**Tuning the band gap of ZrSeS (single layer) by biaxial strain in its plane**

This section determines the biaxial strain in its plane at which the band gap of ZrSeS (single layer) reaches 0.46 eV, within 0.02 eV. The answer is obtained from PBEsol calculations in GPAW. The available runs are restricted to the settings -1.6, -0.8, 0, +0.8 and +1.6 %.

A first calculation at 0 % gives 0.56 eV. This is above the target, and a single run does not show in which direction to move. A second run is therefore made at +1.6 %. It gives 0.76 eV.

A linear estimate from the last two runs places the target near -0.80 %. The closest setting available, -0.8 %, yields 0.45 eV. With this result the target of 0.46 eV is met within the tolerance, and the search ends.